Using PBE in the unnamed plane-wave code, we search for the pressure that gives Sr3SiSe (P3m1) a minimum optical phonon frequency of 64.77 cm⁻¹, within 1.00 cm⁻¹. At settings other than 0, 1, 2 and 4 GPa, no runs could be done.

At 0 GPa, the first calculation gives 40.46 cm⁻¹. With the first run at the limit of the range and its value too low, only the settings on the far side were left to try. 2 GPa came next and gave 54.06 cm⁻¹. A linear estimate from the last two runs puts the target at about 3.6 GPa, so the next run is at 4 GPa, the nearest setting available. It gives 64.60 cm⁻¹. The result lies close enough to 64.77 cm⁻¹ to count as a match, and the search stopped here.